For CdS (zinc blende), we look for the shear strain ε_xy giving an energy above the undeformed crystal of 3.3 meV/atom, accepting results within 0.2 meV/atom. The calculations use PBE in the unnamed plane-wave code. The workflow supports runs at the following settings only: +0.29, +0.57, +0.86, +1.14, +1.43, +1.71 and +2 %.

At +0.57 %, the initial run yields 0.3 meV/atom. At this point the result is too low. It is known that the energy rises as the crystal is deformed further, so the search moves to +1.14 %, obtaining 1.1 meV/atom. The change was in the right direction but too small, so we go further, to +1.43 %, which yields 1.7 meV/atom. Since the value has moved towards the target but not reached it, +1.71 % is tried next, with a result of 2.4 meV/atom. This moves towards the target without reaching it. Continuing in the same direction, +2 % gives 3.3 meV/atom. This meets the target of 3.3 meV/atom within the tolerance, which concludes the search.